## Volume per atom across crystals that contain gadolinium: a search for a target value

Among 14 crystals that contain gadolinium, we look for a volume per atom of 21.420 Å³ within 0.500 Å³, computing each candidate with LDA in VASP. For each candidate we already know the mean atomic mass, given below:

| candidate | mean atomic mass (u) |
|---|---|
| GdRu2 (cubic Laves) | 119.80 |
| GdAlO3 (P3m1) | 46.45 |
| GdZn (CsCl type) | 111.31 |
| GdAg (CsCl type) | 132.56 |
| Gd2SO2 (P-3m1) | 75.71 |
| GdScAlN3 (Imm2) | 45.20 |
| GdAu (CsCl type) | 177.11 |
| GdSb (rock salt) | 139.50 |
| LaGdB8C4 (I4/mmm) | 30.76 |
| Gd2CuO4 (I4/mmm) | 63.15 |
| Gd2O3 (P-3m1) | 72.50 |
| GdN (rock salt) | 85.63 |
| GdGa3O6 (R3) | 46.24 |
| GdScO3 (P3m1) | 50.04 |

Among crystals that contain gadolinium, a higher mean atomic mass mostly goes with a larger volume per atom, according to earlier results. We use this to pick the next candidate. The search opens with GdSb. Its volume per atom is 28.645 Å³. The result lies above the target. We move to a lower mean atomic mass and choose GdN (85.63 u), which yields 14.594 Å³. The last two results define a line that meets the target at a mean atomic mass of roughly 111.80 u. We choose GdZn, with 111.31 u, and get 21.296 Å³. This crystal matches the target of 21.420 Å³, and the search stops after three runs.